# Searching among films that contain magnesium for a given surface energy

The search concerns 9 films that contain magnesium. The aim is to find one with a surface energy of 0.54 J/m² ± 0.04 J/m², calculating the candidates one at a time with LDA in the unnamed plane-wave code.

For each candidate, the mean nearest-neighbour distance is already available from previous calculations.

```
candidate           crystal structure    film  mean nearest-neighbour distance (Å)
Mg2ZnCdO4(11-20)                 P3m1   8.2 Å                                 1.93
MgSnTeS(11-20)                    R3m  14.2 Å                                 2.61
Mg2CdHg2Te3S2(010)                 Cm   8.7 Å                                 2.56
MgSnN2(11-20)                     R3m   6.7 Å                                 1.99
Mg4SiGe(101)                   P4/mmm  14.5 Å                                 2.69
MgV2O6(110)                      C2/m   9.6 Å                                 1.73
BaMg2(10-10)                 P6_3/mmc  11.2 Å                                 3.25
MgSiO3(11-20)                     R-3   4.7 Å                                 1.75
MgCdS2(11-20)                    P3m1   6.0 Å                                 2.39
```

Previous results for films that contain magnesium relate the two properties. Those with a larger mean nearest-neighbour distance mostly have a lower surface energy, and this directs the choice.

For the first candidate, MgSiO3(11-20), the calculated surface energy is 1.64 J/m². To bring the value down, a candidate with a larger mean nearest-neighbour distance is taken: Mg4SiGe(101), at 2.69 Å. The result is 0.68 J/m². Since the value is too high, the search moves to a larger mean nearest-neighbour distance. BaMg2(10-10), with 3.25 Å, gives 0.56 J/m². The target was 0.54 J/m². This crystal meets it within the tolerance, so the search stops here.